### Candidates for a target mean nearest-neighbour distance among crystals of space group C2/m that contain oxygen

The task is to find which of 11 crystals of space group C2/m that contain oxygen has a mean nearest-neighbour distance of 1.845 Å, within 0.010 Å. Single-candidate runs with SevenNet-l3i5 in SevenNet 0.13.0 are used. The following table gives the mean atomic mass, known beforehand, for every candidate.

| candidate | mean atomic mass (u) |
|---|---|
| Sr2MgB2O6 | 28.83 |
| TiO | 31.93 |
| SiGe3O8 | 31.16 |
| BaAu2PbO4 | 100.31 |
| ZrHf2GeO8 | 54.07 |
| LaScAu2O4 | 80.23 |
| NaTi2BiO6 | 42.37 |
| TiIr3O8 | 62.71 |
| Li2CdGeO4 | 32.86 |
| SrRuO3 | 47.34 |
| Sr2ZrHfO6 | 54.09 |

Among crystals of space group C2/m that contain oxygen, a higher mean atomic mass mostly goes with a larger mean nearest-neighbour distance, according to earlier results. The choice of the next candidate follows this trend.

First, ZrHf2GeO8 is calculated, giving 1.996 Å. The value is above the target. The next candidate, TiO, has a lower mean atomic mass (31.93 u) and gives 2.050 Å. The result for TiO moved away from the target, against the rule of thumb. The mean atomic mass is therefore not all that counts. The search continues. Since the result exceeds the target, the search turns to Sr2MgB2O6, whose mean atomic mass is lower, at 28.83 u. Its result is 1.673 Å. This is too low, so a crystal with a higher mean atomic mass is next: SiGe3O8, with a mean atomic mass of 31.16 u. It gives 1.840 Å. This crystal satisfies the tolerance for the target value 1.845 Å, which ends the search after four runs.